For NaH (rock salt), runs with PET-OMAD-S in UPET were used to locate the share of Na replaced by K that gives a longitudinal speed of sound of 4.37 km/s ± 0.06 km/s. Results exist for the settings 0, 25, 50, 75 and 100 % only. Intermediate settings were not computed.

The first run, at 25 %, gives 5.20 km/s.

The result lies above the target. To establish the direction, a second calculation is performed at 0 %, which yields 5.68 km/s.

A linear estimate from the last two results places the target near 68 %. The closest setting, 75 %, gives 4.48 km/s.

The change was in the correct direction but too small, so the search continues to 100 %, which gives 4.34 km/s.

This is within the tolerance, and the search ends here.